# A step-by-step screen of crystals of space group C2/m for a wanted longitudinal speed of sound

The task is to pick out, from 12 crystals of space group C2/m, one that has a longitudinal speed of sound of 7.849 km/s within 0.200 km/s. We calculate the longitudinal speed of sound for a single candidate at a time with PET-OMat-S, run in UPET.

Before we start, it helps to look at what earlier calculations tell us. The following table gives the mean nearest-neighbour distance for each candidate.

| candidate | mean nearest-neighbour distance (Å) |
|---|---|
| Sc2AlN3 | 2.139 |
| HfTaNb2N4 | 2.188 |
| HfV3C4 | 2.078 |
| V3Cr2N5 | 2.031 |
| TaFePb2O6 | 2.134 |
| VGaO4 | 1.808 |
| CoNi4Si10 | 2.327 |
| Ta6CN2 | 2.185 |
| Co3AuSn4 | 2.590 |
| Ag2GePbS4 | 2.669 |
| Hf6CN5 | 2.258 |
| FeNi6 | 2.477 |

Earlier work on crystals of space group C2/m shows a trend that helps here, since a larger mean nearest-neighbour distance tends to come with a lower longitudinal speed of sound. Following this trend, we can pick the next candidate more sensibly.

For FeNi6, the first candidate, the result is 5.744 km/s.

The result is too low. Following our rule, we turn to HfTaNb2N4, which has a smaller mean nearest-neighbour distance of 2.188 Å, and obtain 6.155 km/s.

That falls short of the target, so we move to a smaller mean nearest-neighbour distance and calculate V3Cr2N5 (2.031 Å). The result is 8.166 km/s.

Estimate by straight line: mean nearest-neighbour distance ≈ 2.056 Å. Next HfV3C4 (2.078 Å): 7.731 km/s.

This crystal therefore meets the target of 7.849 km/s within the tolerance, and the search stops after four runs.